**Finding a crystal with a given density among crystals that contain silicon**

Take 11 crystals that contain silicon. We look for a density of 5.2 g/cm³, with a tolerance of 0.2 g/cm³. We calculate one crystal after another with PET-MAD-S 1.6 in UPET. For each candidate, the mean atomic mass is already known. Here it is:

```json
[
  {"candidate": "Co2Ni2RuSi10", "structure": "I4mm", "mean atomic mass (u)": 41},
  {"candidate": "HfSiO4", "structure": "F-43m", "mean atomic mass (u)": 45},
  {"candidate": "SnGeSiC", "structure": "R3m", "mean atomic mass (u)": 58},
  {"candidate": "Hf4WSi5", "structure": "R-3m", "mean atomic mass (u)": 104},
  {"candidate": "Ti2Si", "structure": "P-62m", "mean atomic mass (u)": 41},
  {"candidate": "HfTiSiC", "structure": "Pmc2_1", "mean atomic mass (u)": 67},
  {"candidate": "VWSi3Ge", "structure": "Cm", "mean atomic mass (u)": 65},
  {"candidate": "SiGe2Sb4", "structure": "P2_1/m", "mean atomic mass (u)": 94},
  {"candidate": "Pt6Si2Ge", "structure": "P31m", "mean atomic mass (u)": 144},
  {"candidate": "Na2SrSiS4", "structure": "P-42c", "mean atomic mass (u)": 36},
  {"candidate": "RuSi", "structure": "P2_13", "mean atomic mass (u)": 65}
]
```

Among crystals that contain silicon, earlier results link the two properties. A higher mean atomic mass mostly comes with a higher density. That guides the next choice.

The first candidate is RuSi. Its density comes out at 8.2 g/cm³.

That is too high. So we want a crystal whose mean atomic mass is lower. We take Co2Ni2RuSi10, with a mean atomic mass of 41 u. It gives 5.2 g/cm³.

This meets 5.2 g/cm³ within the tolerance. So the search has found its crystal.